Goal: a lattice parameter c of 4.72 Å (within 0.01 Å) for CaGaGeH (P3m1), reached by changing the share of Ge replaced by Sn. Calculations were done with PBEsol in VASP. The possible settings were 0, 33.3, 66.7 and 100 %, and runs were restricted to these.

The search began at 100 %. The result was 4.83 Å. After the first run at the end of the range gave too high a value, the only settings left were on one side of it. We ran 66.7 % next. The result was 4.77 Å. Drawing a straight line through the last two results put the target near 39 %. The closest setting we could use was 33.3 %. It gave 4.72 Å. It lay within the tolerance, and the search stopped there.